Finding a crystal with a given volume per atom among crystals that contain cobalt

Target: a volume per atom of 19.45 Å³, within 0.20 Å³, from a pool of 13 crystals that contain cobalt. Each run covers one candidate, using LAK in VASP 6.6.1. Known values of mean atomic mass for all candidates:

| candidate | structure | mean atomic mass (u) |
|---|---|---|
| CoGe | P2_13 | 65.78 |
| CoMoB | Pnma | 55.23 |
| TiCo3Ir3Mo | P-4m2 | 112.16 |
| CoIr2Sn3 | Cmmm | 133.25 |
| NaCoO2 | R-3m | 28.48 |
| TiTa2Co9 | P4/mmm | 78.35 |
| CoNi2Si2Ge | Pm | 50.85 |
| GaCo | CsCl type | 64.33 |
| Co3NiSi8 | Pm-3m | 38.35 |
| NbCoIrRu | Pmmm | 111.28 |
| NbCo2Pt | Heusler | 101.46 |
| CoPdSi2 | Pmc2_1 | 55.38 |
| Co2WMo | Cmmm | 99.41 |

The choice is guided by earlier results for crystals that contain cobalt: where the mean atomic mass is higher, the volume per atom is mostly larger as well. We start with TiCo3Ir3Mo, which gives 13.33 Å³. Below target, so we choose a higher mean atomic mass. CoIr2Sn3 (133.25 u) gives 19.44 Å³. The search is therefore over: this crystal meets 19.45 Å³.